# Tuning the electron affinity of Mg2SeS (Pmmn) by thickness of a film with (010) faces

At which thickness of a film with (010) faces does the electron affinity of Mg2SeS (Pmmn) come to 3.301 eV, within 0.004 eV? We answer this with LDA calculations in SIESTA 5.4.2. All structures used here were relaxed beforehand with PBEsol. Calculations are available only at 5.3, 10.6, 16 and 21.3 Å.

We begin at 16 Å, which gives 3.289 eV.

This is below the target, and a single run does not show which way to move, so a second run is made at 10.6 Å. It gives 3.259 eV.

The last step moved in the wrong direction, so the next run is at 21.3 Å, on the other side. It gives 3.299 eV.

This value falls within the tolerance, and no further runs are needed.